## Matching a required minimum direct gap within a set of crystals that contain antimony

Calculations with PBE+D3 in VASP 6.6.1 were run on one candidate at a time to find which of 11 crystals that contain antimony had a minimum direct gap of 0.27 eV, within 0.05 eV.

The following values of mean nearest-neighbour distance, one per candidate, came from earlier calculations.

<table>
<tr><th>candidate</th><th>structure</th><th>mean nearest-neighbour distance (Å)</th></tr>
<tr><td>Al2SbP</td><td>P-4m2</td><td>2.4789</td></tr>
<tr><td>Mg3Sb2</td><td>Pn-3m</td><td>2.8558</td></tr>
<tr><td>LiSbS2</td><td>R-3m</td><td>2.6979</td></tr>
<tr><td>BiSbTe3</td><td>P2/m</td><td>3.0609</td></tr>
<tr><td>B2SbP</td><td>R3m</td><td>2.0302</td></tr>
<tr><td>AlIn2SbP2</td><td>Imm2</td><td>2.5404</td></tr>
<tr><td>Sb2TeSe2</td><td>R3m</td><td>2.9216</td></tr>
<tr><td>BiSb3Te2Se4</td><td>Pm</td><td>2.8613</td></tr>
<tr><td>LiSbTe2</td><td>R-3m</td><td>3.0114</td></tr>
<tr><td>SbO2</td><td>C2/c</td><td>2.0183</td></tr>
<tr><td>SbI3Cl8</td><td>P-1</td><td>2.4476</td></tr>
</table>

Earlier results for crystals that contain antimony showed that those with a larger mean nearest-neighbour distance mostly had a smaller minimum direct gap. This guided the choice of candidates. The first calculation, for BiSb3Te2Se4, gave 0.35 eV. Since the last result exceeded the target, Sb2TeSe2 was tried next, as its mean nearest-neighbour distance of 2.9216 Å was larger. It gave 0.35 eV. The value was too high. The search moved to a larger mean nearest-neighbour distance with LiSbTe2 (3.0114 Å), which gave 0.73 eV. LiSbTe2 went against the expected trend, moving the result away from the target. Since mean nearest-neighbour distance did not account for this alone, the search continued. Being too high, the value called for a crystal with a larger mean nearest-neighbour distance. BiSbTe3, at 3.0609 Å, was chosen and gave 0.25 eV. With a result within the tolerance around the target of 0.27 eV, this crystal was taken as the match after four runs.